For PaBa2YO6 (Fm-3m), the pressure is sought at which the lattice parameter a equals 8.69 Å within a tolerance of 0.01 Å. The lattice parameter a is calculated with PBEsol using the unnamed plane-wave code. Calculations are available only at 0, 2.5, 5 and 10 GPa.

A first calculation at 0 GPa yields 8.74 Å. So far the result is too high. It is known that pressure usually shortens the lattice parameters. The search therefore moves to 2.5 GPa, and the result there is 8.69 Å. This lies within the tolerance, and no further runs are required.